**Crystals that contain carbon: picking one by its shear modulus**

Our task is to find, among 13 crystals that contain carbon, a crystal with a shear modulus of 48.2 GPa, within 6.0 GPa. Each candidate gets its own SevenNet-l3i5 calculation in SevenNet.

We know the volume per atom of every candidate from earlier calculations. The table shows them.

\begin{tabular}{lrr}
\hline
candidate & structure & volume per atom (Å³) \\
\hline
Ti3CN2 & C2/m & 9.827 \\
TiTaV2C4 & P2/m & 9.881 \\
Ti3Nb3Al2C4 & P3m1 & 13.230 \\
Si2GeC & P-4m2 & 15.488 \\
Cd4CF4 & I4/mmm & 14.287 \\
LaDyNi2C4 & Amm2 & 13.062 \\
Ge7C & P-43m & 20.995 \\
Ta4V2C3N3 & P-62m & 10.426 \\
Hf7TiC5 & Cm & 15.139 \\
SiCO4 & Cc & 11.005 \\
Ca2Sc2As2C & P-6m2 & 23.053 \\
HfNbCN & P3m1 & 11.740 \\
ZrHfC2 & P4/mmm & 12.875 \\
\hline
\end{tabular}

If we look at earlier results for crystals that contain carbon, a larger volume per atom mostly comes with a lower shear modulus. We choose the next candidate with that in mind.

The first candidate is HfNbCN, which gives 133.8 GPa. That lands too high. We choose Si2GeC, which has a larger volume per atom of 15.488 Å³, and get 45.5 GPa. This crystal meets 48.2 GPa, and we need to look no further.